This search uses PBE in ABINIT 10.8.3 to find out at which biaxial strain in the (010) plane the density of ZrTiH2 (Pmmm) comes to 5.002 g/cm³, within 0.010 g/cm³. Runs can be done only at -2, -1, 0, +1 and +2 %, and at no other settings.

The search opens with a run at -1 %. The result is 5.111 g/cm³. So far the result is too high, and stretching a crystal usually lowers its density. That points to +1 %, and the run there gives 4.996 g/cm³. Close enough to 5.002 g/cm³, so no further runs are needed. Interpolated between the runs, the precise target of 5.002 g/cm³ corresponds to about +0.90 %.